Using MACE with MACE-MPA-0, we calculate the maximum zone-centre phonon frequency without LO shift of 15 crystals that contain calcium, one at a time, until one reaches 295.32 cm⁻¹ within 30.00 cm⁻¹. Earlier calculations give the mean nearest-neighbour distance of each candidate, listed below.

| candidate | structure | mean nearest-neighbour distance (Å) |
|---|---|---|
| Ca2TaFeO6 | P4/mmm | 2.0996 |
| SrCa3Nb2O9 | P-3m1 | 2.1141 |
| BaCa2Ti3O9 | Cmmm | 2.1060 |
| Ca2ScTaO6 | Fm-3m | 2.1637 |
| Ca8MgCdSe10 | P3m1 | 2.8516 |
| SrCaTiSnO6 | Pmmm | 2.1388 |
| CaO2 | I4/mmm | 1.8289 |
| CaMg4Zr | P-6m2 | 3.0099 |
| Ca2TiPbO6 | P4/mmm | 2.1535 |
| Ba4CaO5 | I4/m | 2.5917 |
| CaMoSnO6 | P312 | 2.0256 |
| Ca2ScNbO6 | P4/mmm | 2.1306 |
| BaCaTi2O6 | R3m | 2.0247 |
| Ca2Ir2O5 | P4/mmm | 2.1231 |
| CaCu2GeSe4 | I-4 | 2.4926 |

For crystals that contain calcium, earlier results suggest that the maximum zone-centre phonon frequency without LO shift is mostly lower where the mean nearest-neighbour distance is larger, and the search follows this trend. The first candidate is Ca2TaFeO6, with a maximum zone-centre phonon frequency without LO shift of 722.99 cm⁻¹. The value is above the target. The next candidate should have a larger mean nearest-neighbour distance. Ba4CaO5 has 2.5917 Å, and it gives 307.80 cm⁻¹. With this result the crystal meets the target of 295.32 cm⁻¹, and we stop after two runs.